### A screen of crystals that contain tellurium for a desired elastic constant C13

The question addressed here is which of 12 crystals that contain tellurium has an elastic constant C13 of 25.3 GPa, within 1.0 GPa. The elastic constant C13 is calculated with PET-OMat-S in UPET 0.3.1 for one candidate at a time. For each of the candidates, the volume per atom is known from previous calculations, as summarised in the table that follows.

```
candidate           volume per atom (Å³)
Cd2TeSe (P3m1)                      33.1
HgCdTe2 (P3m1)                      36.7
Ge5TeSe2S2 (R-3m)                   22.5
Mg2Cu4Te3S3 (P3m1)                  23.3
Mg2TeSe (P-6m2)                     23.9
Sn5Te4Se (R-3m)                     31.8
Ga2TeS2 (I4/mmm)                    20.5
Hg8Te3SeS4 (P3m1)                   31.1
Cu5TeSe2S2 (R3m)                    20.2
Cd2PbTe3 (P3m1)                     40.1
MnCuAgSiTe4 (I-4)                   29.3
CdSnTeS (P4/mmm)                    27.2
```

Among crystals that contain tellurium, a larger volume per atom has mostly gone together with a lower elastic constant C13 in earlier results, which provides a guide for the search.

The search begins with Ga2TeS2, whose elastic constant C13 comes out as 53.6 GPa. Since this is too high, a crystal with a larger volume per atom is taken next: Cd2TeSe, with a volume per atom of 33.1 Å³, which gives 25.8 GPa. This is accordingly the crystal that the search set out to find.